The search covers 9 crystals that contain bismuth, looking for an effective electron mass of 0.4 mₑ within 0.1 mₑ, and each candidate is calculated individually with PBE in VASP.

The candidates and their band gaps, as obtained in earlier calculations, are as follows:

```
candidate          band gap (eV)
TlBiF4 (P-42_1m)            3.73
CaMg2Bi2 (P-3m1)            0.40
LiBiO3 (R-3)                1.14
Rb2Mg2BiSb (P4mm)           0.66
K6BiSbS8 (Cm)               1.25
NaTi2BiO6 (C2/m)            2.81
LuAlBi2O6 (R3)              2.89
MgSnBi2O6 (Cm)              2.64
Na3BiSe3 (P2_13)            1.84
```

Since earlier results for crystals that contain bismuth show that a larger band gap mostly comes with a larger effective electron mass, that relation is used to decide which candidate to try.

The first candidate is Na3BiSe3, and its effective electron mass comes out at 0.9 mₑ. Being too high, this calls for a candidate with a band gap that is smaller. Rb2Mg2BiSb, at 0.66 eV, gives 0.1 mₑ. Following a linear estimate based on the last two results, a band gap near 1.10 eV should hit the target. Among the candidates left, LiBiO3 (1.14 eV) is nearest and gives 0.4 mₑ. This crystal fits the requirement, so no further candidates need to be checked.